Sought: the pressure that gives Au3Pd3Sn2 (Pmm2) a lattice parameter b of 5.82 Å, within 0.01 Å. All runs were made with PBEsol in VASP 6.6.1. No settings other than 0, 4, 8 and 12 GPa were considered in the calculations.

The first run, at 12 GPa, gives 5.73 Å.

The next run used 4 GPa, which gave 5.82 Å. This setting was chosen on the side indicated by physics, since pressure usually shortens the lattice parameters and the preceding value was too low. This value lies within the tolerance, so the search was concluded after two runs.